I sought the biaxial strain in the (100) plane at which the mean nearest-neighbour distance of Zn4CdSe5 (I-4m2) comes to 2.4611 Å with a tolerance of 0.0020 Å, running PBE+D3 calculations in CP2K at several settings. The available data are limited to the settings -3, -2, -1 and 0 %.

The run at −1 %, with which I began, gives 2.4701 Å. The value so far is too high. Since stretching a crystal usually moves its atoms apart, I move to −3 %, which gives 2.4501 Å. On a linear estimate from the last two runs, the target lies at about −1.9 %. The next run was therefore at −2 %, which is as close as the settings allow, and it gives 2.4600 Å. This lies within the tolerance of the target, so I end the search here, after three runs.